The aim here is to find the biaxial strain in the (10-10) plane at which the density of Hf8O13 (R-3) equals 9.37 g/cm³ to within 0.01 g/cm³. The calculations use PET-MAD-S 1.6+D3(BJ) as implemented in UPET. Calculations are available only at -1.6, -0.8, 0, +0.8 and +1.6 %.

The first run, at 0 %, gives 9.25 g/cm³. It is known that stretching a crystal usually lowers its density. Given a result that is too low, the search continued with −0.8 %, which gave 9.31 g/cm³. A linear estimate from the last two runs places the target near −1.60 %. The closest setting that can be used is −1.6 %, and it yields 9.37 g/cm³. With this result inside the tolerance, the search is complete.